This section finds the strain along [0001] under uniaxial stress at which HgCdTe2 (R3m) has a mean nearest-neighbour distance of 2.8184 Å, within 0.0008 Å. The runs use PBEsol in GPAW 26.7.0. Values can be obtained at 0, +1.5, +3 and +4.5 %, but not in between.

The search starts at 0 %. This gives 2.8076 Å.

So far the value is too low. It is known that stretching a crystal usually moves its atoms apart. The search therefore moves to +3 %, which gives 2.8187 Å. This is within the tolerance. The search ends here.